Our goal is a crystal with an effective hole mass of 1.1 mₑ, allowing 0.1 mₑ either way. There are 13 crystals of four elements to choose from, and each calculation, done with r2SCAN+rVV10 in VASP, covers one of them. Earlier calculations give the band gap for each candidate, as listed here.

\begin{tabular}{lrr}
\hline
candidate & structure & band gap (eV) \\
\hline
GaB5P3N3 & Amm2 & 0.79 \\
Zn2GeSn3O6 & P4mm & 1.39 \\
WMo3Se3S5 & Pm & 0.92 \\
PdAs6H12O4 & C2/m & 1.21 \\
ScInSi2O7 & C2 & 4.28 \\
GeSnSeS & P2\_1/m & 1.01 \\
YScAlN3 & P3m1 & 0.69 \\
Y6ScInN8 & P2/m & 0.87 \\
Na2CaH2Cl2 & P4/mmm & 3.13 \\
Mo4Te4Se3S & Cm & 0.65 \\
ZnPbTeSe & P3m1 & 0.75 \\
GeBi4Te6S & P-3m1 & 0.58 \\
GaB2PN2 & Amm2 & 1.22 \\
\hline
\end{tabular}

Among crystals of four elements, a larger band gap has mostly gone with a larger effective hole mass in earlier results, which tells us where to look.

1. Our first calculation is for WMo3Se3S5, and it gives an effective hole mass of 0.8 mₑ.
2. Being below the target, the result points to a larger band gap. For Zn2GeSn3O6 (band gap 1.39 eV), the calculation gave 0.8 mₑ.
3. Since the result is too low, Na2CaH2Cl2 comes next. Its band gap of 3.13 eV is larger. The calculation gives 1.2 mₑ.

This crystal meets the target, and we have found it after three runs.